### Selecting from point defects in crystals that contain nitrogen by substitution energy

The substitution energy is to be 2.275 eV, within 0.200 eV, for one of 12 point defects in crystals that contain nitrogen. Candidates are calculated singly with MACE-MPA-0, using MACE.

From earlier calculations, the changes in volume per atom of the candidates are as follows.

```
candidate	crystal structure	defect	change in volume (%)
Al3Ga4BAs4N4	P3m1	Se-doped, cell of 32 atoms	0.7
HfTaNb2N4	P3m1	S-doped, cell of 32 atoms	2.7
AlInSbN	R3m	C-doped, cell of 28 atoms	0.0
Ge3N4	P6_3/m	Se-doped, cell of 28 atoms	3.7
YScN2	P4/mmm	O-doped, cell of 32 atoms	-0.3
AlN	rock salt	Zr-doped, cell of 54 atoms	2.8
GaAlN2	R3m	Pb-doped, cell of 28 atoms	3.7
NbN	WC type	La-doped, cell of 36 atoms	2.5
AlGaB2N4	P3m1	Zn-doped, cell of 32 atoms	0.3
Sc3AlN4	Pm-3m	S-doped, cell of 32 atoms	3.2
SrHfC3N6	R3	Sc-doped, cell of 44 atoms	-4.5
InB2N3	P3m1	Zn-doped, cell of 48 atoms	-1.8
```

In earlier results for point defects in crystals that contain nitrogen, the change in volume per atom and substitution energy mostly rise together, a larger change in volume per atom going with a higher substitution energy. This shapes the choice. Starting with S-doped Sc3AlN4, the calculated substitution energy is 1.658 eV. Since the value falls short of the target, we choose a larger change in volume per atom: Se-doped Ge3N4 (3.7 %), which gives 2.310 eV. The result agrees with the target of 2.275 eV within the tolerance, so this is the crystal sought.